Crystals that contain aluminium screened by shear modulus

SevenNet-0 calculations in SevenNet, done one candidate at a time, are used to find which of 9 crystals that contain aluminium has a shear modulus within 3.0 GPa of 19.2 GPa. The following table collects the formation energy of the candidates, as obtained in earlier calculations.

```json
[
  {"candidate": "Lu2AlGaO6 (C2/m)", "formation energy (eV/atom)": -2.9717},
  {"candidate": "ScAlBi2O6 (R3)", "formation energy (eV/atom)": -2.2645},
  {"candidate": "Al2In2Sb2PN (P3m1)", "formation energy (eV/atom)": -0.0866},
  {"candidate": "Sc4AlN5 (I4/mmm)", "formation energy (eV/atom)": -1.7576},
  {"candidate": "GaAlP2 (R3m)", "formation energy (eV/atom)": -0.5411},
  {"candidate": "GaAlAs2 (R3m)", "formation energy (eV/atom)": -0.4286},
  {"candidate": "Al2CoPtRu2 (P4mm)", "formation energy (eV/atom)": -0.4919},
  {"candidate": "Al2Co (CdI2 type)", "formation energy (eV/atom)": -0.2799},
  {"candidate": "Al4SiSnO10 (Amm2)", "formation energy (eV/atom)": -2.6559}
]
```

We can use a trend from earlier results for crystals that contain aluminium: those with a higher formation energy mostly show a lower shear modulus. Al2In2Sb2PN is the first candidate. Its result is 10.3 GPa. Since the result is below the target, the next candidate should have a lower formation energy. We choose GaAlAs2 (-0.4286 eV/atom), which gives 30.1 GPa. We next take Al2Co, whose formation energy of -0.2799 eV/atom is closest to the linear estimate of -0.2403 eV/atom from the last two results. It gives 29.6 GPa. After three runs, we stop the search without having found the crystal we were looking for. The rule we followed, together with the values obtained so far, places the wanted formation energy between -0.2799 eV/atom and -0.0866 eV/atom. No candidate left on the list lies in that interval. The nearest value we obtained was 10.3 GPa, for Al2In2Sb2PN.